## Searching crystals that contain antimony for a crystal of given maximum zone-centre phonon frequency without LO shift

Which of 16 crystals that contain antimony has a maximum zone-centre phonon frequency without LO shift of 357 cm⁻¹, within 30 cm⁻¹? The maximum zone-centre phonon frequency without LO shift is computed one candidate at a time with PET-MAD-S 1.6 in UPET. Each candidate's bulk modulus, from earlier calculations:

| candidate | bulk modulus (GPa) |
|---|---|
| Al2GaBSb4 (P3m1) | 57 |
| In5SbAsP3 (R3m) | 58 |
| Al2InBSb4 (P3m1) | 54 |
| InBSbP (R3m) | 77 |
| Al2Ga2SbN3 (Pm) | 75 |
| In2CuSbS2 (I-4m2) | 57 |
| Bi2Sb2Te5Se (Pm) | 22 |
| Ga4SbAsP2 (Pmm2) | 65 |
| Al3B3Sb5P (P3m1) | 72 |
| TaSbO5 (Pm) | 194 |
| Sn2SbI (P4/mmm) | 36 |
| SnSb (rock salt) | 57 |
| In5SbAs2P2 (Imm2) | 56 |
| InBSbP (P3m1) | 77 |
| AlInSbN (P3m1) | 71 |
| CdSb2 (P2_1/m) | 38 |

For crystals that contain antimony, previous calculations show bulk modulus and maximum zone-centre phonon frequency without LO shift mostly rising together: a higher bulk modulus, a higher maximum zone-centre phonon frequency without LO shift. The choice follows from that.

1. I started with AlInSbN. Its maximum zone-centre phonon frequency without LO shift comes out as 678 cm⁻¹.
2. Above the target. A lower bulk modulus is tried with Bi2Sb2Te5Se (22 GPa), which gives 172 cm⁻¹.
3. A straight line through the last two results puts the target at a bulk modulus of about 40 GPa. Closest among those left is CdSb2 (38 GPa), which gives 149 cm⁻¹.
4. That went against the rule of thumb: CdSb2 is further from the target, so more than the bulk modulus matters. As the value fell short of the target, Ga4SbAsP2, whose bulk modulus is higher at 65 GPa, was calculated next and gave 339 cm⁻¹.

So this one matches 357 cm⁻¹, and the search ends here.